Finding the strain along [1-100] under uniaxial stress that gives Sc3AlInN5 (R3m) a wanted transverse strain

Question: what strain along [1-100] under uniaxial stress gives Sc3AlInN5 (R3m) a transverse strain of -0.44 %, within 0.05 %? Runs at several settings with PET-OMat-S in UPET 0.3.1 answer it. The calculations are limited to -2, -1, +1 and +2 %, and no other settings are possible.

At -1 % the result is 0.24 %.

Current value: too high. Because a crystal that is stretched in one direction usually shrinks across it, the search moves toward +2 %. Result: -0.47 %. This is within the tolerance, so the search stops here.